## Searching among crystals of space group P3m1 that contain sulfur for a crystal with a prescribed formation energy

Which of 14 crystals of space group P3m1 that contain sulfur has a formation energy of −1.058 eV/atom, to within 0.020 eV/atom? To answer this, the formation energy is calculated candidate by candidate with PET-OMAD-S, using UPET. For every candidate the mean atomic mass is known in advance, and it is given in the table below.

| candidate | mean atomic mass (u) |
|---|---|
| Cd6Te2SeS3 | 92.1 |
| MgCd3Te2S2 | 85.1 |
| Zn6CdHgS8 | 60.1 |
| Mg2TeS | 52.1 |
| AuBiS2 | 117.5 |
| Zn2TeS | 72.6 |
| Zn6Te2SeS3 | 68.6 |
| Zn2CdHgSe2S2 | 83.2 |
| Cd4SeS3 | 78.1 |
| Hg6Te2SeS3 | 136.2 |
| CdZnS2 | 60.5 |
| SnPbSeS | 109.2 |
| MgCd5SeS5 | 68.8 |
| Cd4Hg2Se5S | 106.5 |

For crystals of space group P3m1 that contain sulfur, earlier results indicate that a higher mean atomic mass mostly comes with a higher formation energy, so the next candidate is picked accordingly. For AuBiS2, with which the search opens, the result is 0.009 eV/atom. To bring the value down toward the target, a crystal with a lower mean atomic mass is chosen next: Mg2TeS, at 52.1 u, which gives −1.071 eV/atom. That agrees with the target of −1.058 eV/atom closely enough, so this is the crystal in question, and the search stops.